### Matching a target in-plane stress of TaMo3Se8 (P-6m2) through adjustment of the biaxial strain in the (0001) plane

This section seeks the biaxial strain in the (0001) plane for which TaMo3Se8 (P-6m2) attains an in-plane stress of 3.110 GPa, allowing a deviation of 0.300 GPa. The in-plane stress is calculated with rev-vdW-DF2 using VASP. Runs were possible at -1.6, -0.8, +0.8 and +1.6 % only, and the discussion below is confined to these settings.

Beginning at -0.8 %, the first run returns -1.660 GPa. At +1.6 %, the calculation gives 3.218 GPa. This setting was selected because the preceding value was too low and because more stretching needs more tensile stress.

This is sufficiently close to the target value of 3.110 GPa, and the search ends here. Between the runs, interpolation gives about +1.547 % as the setting at which the value would be exactly 3.110 GPa.